Problem: determine the biaxial strain in the (0001) plane that gives AlNi (R-3m) a volume per atom of 13.375 Å³ ± 0.030 Å³. Method: MEAM, as run in LAMMPS 22 Jul 2025. The setting can take only the values 0, +1.5, +3 and +4.5 %, and each run uses one of these.

We begin at +1.5 %, which yields 12.998 Å³. The current value is too low, and stretching a crystal usually gives it more volume. Accordingly, +3 % is chosen next. It gives 13.171 Å³.

The last two results, joined by a straight line, meet the target at about +4.8 %. At +4.5 %, the available setting closest to this, the result is 13.360 Å³. Since this value is within the tolerance, no further run is needed. In total, the search took three runs.